## Selecting from films with (100) faces by work function

Find which of 12 films with (100) faces has a work function within 0.08 eV of 2.83 eV. Each candidate is calculated in turn, using PBE in VASP. The following table lists the mean nearest-neighbour distance for each candidate, taken from earlier calculations.

| candidate | crystal structure | film | mean nearest-neighbour distance (Å) |
|---|---|---|---|
| VCo2NiSi2(100) | Pmn2_1 | 3.6 Å | 2.2140 |
| Nb3W3S2O10(100) | – | 11 Å, S at the surface | 2.0468 |
| Fe2CoNi2(100) | – | 7 Å, Co at the surface | 2.4313 |
| SrSi(100) | Cmcm | 4.8 Å | 2.7635 |
| Ni5Ag2(100) | C2/m | 10.2 Å | 2.4587 |
| TaMoN(100) | P4/nmm | 7.7 Å | 2.1171 |
| ZrTi2Ni3(100) | – | 8 Å, Zr at the surface | 2.5160 |
| BaPd2As2(100) | I4/mmm | 9.0 Å | 2.6612 |
| CoNi2Si6(100) | Immm | 3.8 Å | 2.3061 |
| Sn(100) | I4_1/amd | 14.8 Å | 3.0285 |
| FeNi3(100) | I4/mmm | 3.5 Å | 2.4078 |
| CaAg2P2(100) | I4/mmm | 8.4 Å | 2.5527 |

Among films with (100) faces, a larger mean nearest-neighbour distance has mostly gone with a smaller work function in earlier results, and we use this to choose.

The calculation for VCo2NiSi2(100), taken first, gives 4.59 eV. The value is too high. Moving to a larger mean nearest-neighbour distance, SrSi(100) (2.7635 Å) gives 2.77 eV. The result agrees with the target of 2.83 eV within the tolerance, so this is the crystal sought.